# Selecting from crystals that contain silver a crystal with a chosen effective hole mass

We now seek, among 12 crystals that contain silver, a crystal with an effective hole mass of 0.12 mₑ, allowing 0.02 mₑ. The effective hole mass is obtained with r2SCAN in VASP 6.6.1 for one candidate after another. Previous calculations provide the minimum direct gap for all candidates. They are shown in the table that follows.

| candidate | structure | minimum direct gap (eV) |
|---|---|---|
| InAgSe2 | I-42d | 0.37 |
| Cs2AgSbI6 | Fm-3m | 1.66 |
| Ga2AgAsSe2 | I-4m2 | 0.33 |
| CsRbAgAsCl6 | F-43m | 2.58 |
| GaAg2BiS4 | I-42m | 1.20 |
| Ag3AsS3 | R3c | 1.85 |
| LaAgSe2 | P2_12_12_1 | 1.99 |
| CuAgHgSiS4 | I-4 | 0.61 |
| CrAg2O4 | Cmcm | 1.19 |
| SrAg2O2 | I4_1/amd | 1.78 |
| AgGaS2 | I-42d | 1.54 |
| GaAgHg2S4 | Pmn2_1 | 0.60 |

Earlier results for crystals that contain silver show that those with a larger minimum direct gap mostly have a larger effective hole mass. This guides the choice of the next candidate.

The search starts with GaAgHg2S4. Its effective hole mass is 0.27 mₑ.

To bring the value down, we move to a smaller minimum direct gap and take Ga2AgAsSe2, at 0.33 eV. The calculation gives 0.13 mₑ.

This crystal is therefore the one we were looking for.